At which strain along [100] under uniaxial stress does the mean nearest-neighbour distance of Nb2AsP (Cm) reach 2.545 Å, within 0.001 Å? I answer this question with calculations using PET-MAD-S 1.6 in UPET 0.3.1. The available data are limited to the settings -4.5, -3, -1.5 and 0 %.

The run at 0 %, with which I began, gives 2.556 Å.

The value so far is too high. Since stretching a crystal usually moves its atoms apart, I move to -3 %, which gives 2.545 Å.

That is close enough to 2.545 Å, and the search is complete.